The Fermi velocity of ZrHfCN (R3m) as a function of the biaxial strain in the (0001) plane

The task is to find the biaxial strain in the (0001) plane that brings the Fermi velocity of ZrHfCN (R3m) to 8.35 ×10⁵ m/s, within 0.01 ×10⁵ m/s. Each run is a calculation with PBEsol in VASP. The choice of setting is limited. A run can be made at -2.25, -1.5, -0.75 and 0 % only.

The search starts at 0 %, which gives 8.50 ×10⁵ m/s. The value from the first run is too high. That run used the outermost setting, so nothing lies further in that direction. We therefore turn to -1.5 %, and obtain 8.42 ×10⁵ m/s. A linear estimate from the last two results points to about -2.81 %. We take the closest setting, -2.25 %, and obtain 8.36 ×10⁵ m/s. This is within the tolerance. No further run is needed.